This search finds the biaxial strain in the (0001) plane that gives SiGe3 (P3m1) a density of 4.494 g/cm³, within 0.010 g/cm³. Each run is a GFN1-xTB calculation in tblite 0.8.0. Only the settings -4.5, -3, -1.5 and 0 % can be computed.

Run one, at 0 %: 4.306 g/cm³. The current value is too low, and stretching a crystal usually lowers its density. This points to -3 % as the next setting. It gives 4.489 g/cm³. The result lies close enough to 4.494 g/cm³, within the tolerance, and the search is complete.